The goal is to find the share of Ti replaced by Sc at which the mean nearest-neighbour distance of TiN (rock salt) comes to 2.202 Å, give or take 0.007 Å. The tool for this is PBEsol, run in VASP. Runs were possible at a fixed set of values, namely 0, 25, 50, 75 and 100 %.

We start at 25 %. The result is 2.133 Å. Too low, then. One point alone does not reveal the direction, so the next run is at 0 %. It returns 2.103 Å.

A linear estimate from the last two runs puts the target near 83 %. We run at 75 %, the nearest setting. The result is 2.199 Å. That counts as a match for 2.202 Å. The search stops after three runs.